### A search for ionisation energy among films that contain arsenic

This search uses HSE06@PBE in GPAW to calculate the ionisation energy of 8 films that contain arsenic, one at a time, until one comes to 5.48 eV within 0.04 eV. Structure relaxation was done separately, with r2SCAN, ahead of the calculations reported here. Here is the band gap for each candidate, taken from earlier calculations.

| candidate | crystal structure | film | band gap (eV) |
|---|---|---|---|
| Al3Ga3Sb2As4(010) | Cm | 18.8 Å | 1.2 |
| Ga3As2P(010) | Imm2 | 11.8 Å | 1.6 |
| AlGa2As3(11-20) | P3m1 | 10.0 Å | 1.4 |
| Al2GaAs3(11-20) | P3m1 | 4.0 Å | 2.6 |
| BaCd2As2(10-11) | P-3m1 | 6.9 Å | 1.1 |
| In3AsP2(010) | Imm2 | 6.3 Å | 1.0 |
| BeSiAs2(110) | I-42d | 3.8 Å | 2.0 |
| Al2InAs3(11-20) | P3m1 | 4.1 Å | 2.5 |

For films that contain arsenic, earlier data suggest the band gap and the ionisation energy mostly rise together: a larger band gap usually means a higher ionisation energy. This steers the search.

We start with Al2InAs3(11-20). Its ionisation energy comes out at 5.90 eV. That is too high, so a crystal with a smaller band gap is next: BeSiAs2(110), whose band gap is 2.0 eV. It gives 6.00 eV. The value for BeSiAs2(110) drifted away from the target despite its band gap. So band gap is not all that matters, and the search carries on. As the result exceeds the target, we turned to AlGa2As3(11-20), whose band gap is smaller (1.4 eV). The calculated value is 5.46 eV. This crystal meets the target, so the search is done.